How the minimum direct gap of Li2TaNbO6 (Amm2) depends on biaxial strain in the (100) plane: status of the search

The aim of this search is the biaxial strain in the (100) plane that brings the minimum direct gap of Li2TaNbO6 (Amm2) to 3.446 eV within 0.005 eV. All runs use PBE in VASP 6.6.1. I have set up calculations at 0, +1.5, +3 and +4.5 % only. Settings between these values are not possible.

I started at 0 %, which gives 3.413 eV. First run: extreme setting, value too low. Remaining settings lie on one side. Run at +3 % gives 3.479 eV. Fitting a line to the last two runs puts the target at about +1.5 %, so I went to +1.5 % as the nearest setting. It gives 3.447 eV. This meets the target within the tolerance, so I concluded the search after three runs.